To find a crystal among 14 crystals of space group Imm2 with an effective hole mass of 1.80 mₑ to within 0.06 mₑ, sequential mBJ calculations were carried out in VASP. All calculations used structures previously relaxed with PBEsol. The following table lists the candidates together with their band gap, taken from earlier calculations.

\begin{tabular}{lr}
\hline
candidate & band gap (eV) \\
\hline
Si2SnPbO8 & 2.5 \\
Al2GaAs3 & 2.2 \\
HfSi2SnO8 & 4.7 \\
B3P2N & 1.5 \\
CdHg2S3 & 1.2 \\
Mg2Zn3O5 & 3.2 \\
CdHg2Se3 & 0.6 \\
TiSnPb2O6 & 3.0 \\
GaIn2AsP2 & 1.6 \\
CsK3Ag4O4 & 2.6 \\
HfTiPb2O6 & 3.1 \\
Mg2CdSnO4 & 2.0 \\
YScAlN3 & 1.5 \\
YScAl2O6 & 5.0 \\
\hline
\end{tabular}

Earlier results for crystals of space group Imm2 showed that those with a larger band gap mostly had a larger effective hole mass. This trend guided the choice of candidates.

1. The search started with Mg2CdSnO4 and obtained 0.53 mₑ.
2. The value lay below the target, and the search moved to a larger band gap. The candidate HfSi2SnO8, with a band gap of 4.7 eV, gave 1.84 mₑ.

This value fell within the tolerance, so the crystal was accepted and the search was concluded.